You want to know what pressure brings the lattice parameter a of SrWO4 (I4_1/a) to 5.32 Å, give or take 0.01 Å. I find out with PBEsol in VASP. Keep in mind that the setup allows 0, 2, 4, 6 and 8 GPa and nothing else.

At 0 GPa, the first run comes out at 5.42 Å. The value so far is too high. Since pressure usually shortens the lattice parameters, I move to 2 GPa, which gives 5.38 Å.

The step helps but falls short, so 6 GPa is next. It gives 5.32 Å. It falls within the tolerance, which ends the search after three runs.

Here are all of those runs in one table, in the order I made them.

```
pressure (GPa),a (Å)
0,5.42
2,5.38
6,5.32
```